## Finding a target effective hole mass among crystals that contain sulfur

The aim is to find, among 12 crystals that contain sulfur, one with an effective hole mass of 0.32 mₑ, within 0.02 mₑ. Candidates are calculated one by one with WC in FLEUR. Geometries were taken from a prior relaxation with r2SCAN.

From earlier calculations, the band gap values are as follows.

\begin{tabular}{lr}
\hline
candidate & band gap (eV) \\
\hline
K3SF (Pm-3m) & 2.423 \\
ScInS2 (R-3m) & 0.346 \\
AlAuS2 (P6\_3/mmc) & 1.464 \\
Zr2As2S (P-3m1) & 0.447 \\
ZnS (wurtzite) & 2.054 \\
SrAgSCl (P4/nmm) & 1.116 \\
Cd5HgS6 (P3m1) & 0.539 \\
PbS (P6\_3/mmc) & 1.328 \\
LaTlS2 (R-3m) & 1.960 \\
LiAlS2 (P6\_3/mmc) & 1.914 \\
Zn3BeS4 (P-43m) & 2.652 \\
CdS (wurtzite) & 1.006 \\
\hline
\end{tabular}

Trend from earlier results, limited to crystals that contain sulfur: larger band gap, mostly larger effective hole mass. Candidates are picked accordingly. Run 1 is LaTlS2. Its effective hole mass is 0.42 mₑ. Since the value is above the target, a candidate with a smaller band gap follows: AlAuS2, at 1.464 eV. Result: 0.62 mₑ. The result for AlAuS2 lies further from the target, although the band gap suggested otherwise. The search continues with this in mind. Since the value is above the target, a candidate with a smaller band gap follows: Cd5HgS6, at 0.539 eV. Result: 0.26 mₑ. To bring the value up, CdS is taken next, with a larger band gap of 1.006 eV. It gives 0.31 mₑ. It matches the target of 0.32 mₑ. Search complete after four runs.